# What biaxial strain in the (001) plane brings the in-plane stress of Cu2AgPd (P4/mmm) to a target value

Using PBEsol in VASP 6.6.1, I searched for the biaxial strain in the (001) plane at which Cu2AgPd (P4/mmm) has an in-plane stress of −1.27 GPa, within 0.10 GPa. As for the grid, it covers -1.5, -0.75, +0.75 and +1.5 % and nothing in between, since no other settings could be run.

A first run at +1.5 % yields 1.13 GPa. Here the physics helps: more stretching needs more tensile stress. With the current value too high, the search moves to +0.75 %, giving 0.62 GPa. A straight line through the last two runs reaches the target at about −2.03 %. The nearest available setting is −1.5 %, which gives −1.33 GPa. That is within tolerance of the target, so the search stops here.

Here are all the runs described above, in the order I made them:

```
strain (%)  in-plane stress (GPa)
1.5                          1.13
0.75                         0.62
−1.5                        −1.33
```